### Target lattice parameter c of ZnTe (wurtzite): search over pressure

Sought: the pressure that gives ZnTe (wurtzite) a lattice parameter c of 6.826 Å, within 0.007 Å. All runs were made with LDA in SIESTA. No settings other than 0, 1.5, 3 and 4.5 GPa were considered in the calculations.

The search is started at 4.5 GPa, where 6.793 Å is obtained. The next run used 3 GPa, which gave 6.830 Å. This setting was chosen on the side indicated by physics, since pressure usually shortens the lattice parameters and the preceding value was too low. The target 6.826 Å is thereby reached within the tolerance, and no further runs were made.